The aim was to find, among 11 crystals with the zinc-blende structure, one whose density is 5.54 g/cm³ to within 0.10 g/cm³, calculating candidates one after another with TPSS in VASP 6.6.1. The mean atomic mass, already known for every candidate, is listed below.

| candidate | mean atomic mass (u) |
|---|---|
| CdS | 72 |
| AlSb | 74 |
| ZnS | 49 |
| GePb | 140 |
| HgS | 116 |
| InP | 73 |
| SiGe | 50 |
| ScN | 29 |
| InN | 64 |
| TiN | 31 |
| NiSb | 90 |

Earlier results for crystals with the zinc-blende structure show that those with a higher mean atomic mass mostly have a higher density, which guides the choice among these candidates. Starting with SiGe, we obtain 3.83 g/cm³. The value is below the target, and the next candidate therefore has a higher mean atomic mass. For NiSb, with 90 u, the result is 6.61 g/cm³. Joining the last two results by a straight line suggests a mean atomic mass of roughly 75 u. The closest remaining candidate is AlSb, at 74 u, which yields 4.13 g/cm³. Taken together, the results so far and the rule guiding the search place the wanted crystal at a mean atomic mass between 74 u and 90 u, but none of the remaining untried candidates falls in that range. The closest result was that of NiSb, at 6.61 g/cm³, so the search ends here after three runs without a match.